Calculations with r2SCAN in the unnamed code are used to identify which of 9 point defects in crystals that contain aluminium has a maximum gap near the Fermi level of 1.777 eV, within 0.090 eV. The candidates are treated one at a time. For each candidate, the distance to the site's neighbours has been obtained in earlier calculations. These values are as follows.

| candidate | crystal structure | defect | mean distance to neighbours (Å) |
|---|---|---|---|
| AlSb | zinc blende | Hg-doped, cell of 54 atoms | 2.773 |
| Al2O3 | C2/m | Ge-doped, cell of 60 atoms | 1.877 |
| LaAlO3 | R-3c | Er-doped, cell of 40 atoms | 2.638 |
| AlAs | zinc blende | Ni-doped, cell of 32 atoms | 2.374 |
| AlGaInSb3 | Cm | Ge-doped, cell of 36 atoms | 2.546 |
| AlP | zinc blende | Sb-doped, cell of 54 atoms | 2.566 |
| AlCuS2 | I-42d | Pb-doped, cell of 32 atoms | 2.650 |
| AlN | wurtzite | Se-doped, cell of 48 atoms | 2.321 |
| Sc2AlGaN4 | I-4 | In-doped, cell of 32 atoms | 2.143 |

The choice is guided by earlier results for point defects in crystals that contain aluminium, in which those with a larger distance to the site's neighbours mostly have a smaller maximum gap near the Fermi level. The first candidate is Se-doped AlN, whose maximum gap near the Fermi level comes out as 4.356 eV. With the value too high, Hg-doped AlSb is chosen next for its larger distance to the site's neighbours of 2.773 Å. Its result is 1.360 eV. A straight line through the last two results puts the target at a distance to the site's neighbours of about 2.710 Å. Of the remaining candidates, Pb-doped AlCuS2 comes nearest (2.650 Å), and it gives 1.719 eV. This identifies the crystal sought, after three runs.